## Finding the biaxial strain in the (001) plane that gives Al3GaSb2P2 (P-4m2) the wanted band gap

The task here is to find the biaxial strain in the (001) plane at which Al3GaSb2P2 (P-4m2) has a band gap of 0.745 eV, allowing 0.007 eV either way. The calculations use PBE in VASP. For this question, I am limited to 0, +1, +2 and +3 %.

At 0 % the calculation gives 0.787 eV. Since I began at an extreme setting and the value was too high, every remaining candidate lies on one side of it. I therefore move to +1 % and obtain 0.759 eV. I am moving the right way but have not arrived yet. The next run, at +2 %, gives 0.724 eV. Between the neighbouring settings +1 % and +2 % the result passes 0.745 eV, but neither of them comes within the tolerance. Of the two, +1 % is closer, giving 0.759 eV. If I draw a straight line between them, it meets the target at roughly +1.4 %.